Among 16 crystals of space group R3m, we look for one with a maximum zone-centre phonon frequency without LO shift of 606.25 cm⁻¹, within 20.00 cm⁻¹, calculating each candidate separately with MACE-MPA-0 in MACE.

The table lists the volume per atom of each candidate, taken from earlier calculations.

| candidate | volume per atom (Å³) |
|---|---|
| Al3Sb2AsP4 | 25.3 |
| In5AsP4 | 27.3 |
| ZrHfAl4C5 | 12.1 |
| Si5Ge2C3 | 14.8 |
| Co2Ni2PtSi10 | 13.8 |
| LuScO3 | 13.3 |
| InAgAsCl | 28.9 |
| CoAuSe2 | 21.9 |
| ZrAlCN | 11.1 |
| ZnSnN2 | 14.1 |
| Zn3GaAu3Sb | 19.0 |
| CaZr2PbO6 | 15.1 |
| TiWSiC | 12.9 |
| SiGe3Sn6 | 30.1 |
| RbAgIBr | 35.8 |
| Mg3Cd4O7 | 14.9 |

For crystals of space group R3m, earlier results suggest that the volume per atom and the maximum zone-centre phonon frequency without LO shift tend to move in opposite directions. Candidates with a larger volume per atom are therefore expected to have a lower maximum zone-centre phonon frequency without LO shift. First in line is In5AsP4, with a calculated value of 322.86 cm⁻¹. To bring the value up, the search moves to a smaller volume per atom. With 19.0 Å³, Zn3GaAu3Sb is chosen, and it gives 174.59 cm⁻¹. The rule of thumb did not hold for Zn3GaAu3Sb, whose result lies further from the target. The volume per atom alone does not decide the outcome, and the search continues. Since the value is too low, we turn to ZrAlCN, with a smaller volume per atom of 11.1 Å³. The result is 622.06 cm⁻¹. The result is close enough to 606.25 cm⁻¹, so this crystal is the one the search was looking for.